This search concerns Zn2AlAgS4 (I-42m) and its formation energy. The target is -1.262 eV/atom, with a tolerance of 0.050 eV/atom. The setting to vary is the share of S replaced by O, and the runs use PBEsol in the unnamed code. We can run calculations at the following settings only: 0, 25, 50, 75 and 100 %.

The first run is at 0 %. It gives -0.790 eV/atom. With the starting setting at the edge of what is available and its result above the target, the search can only proceed in one direction. It moves to 50 %, where the calculation returns -1.153 eV/atom. The last two runs define a straight line. That line meets the target at about 65 %. The next run is at the nearest available setting, 75 %, and gives -1.393 eV/atom. No available setting meets the target. The results for 50 % and 75 % lie on either side of -1.262 eV/atom. Both miss the tolerance. The closest is 50 %, which gives -1.153 eV/atom. Straight-line interpolation puts the target at about 61 %.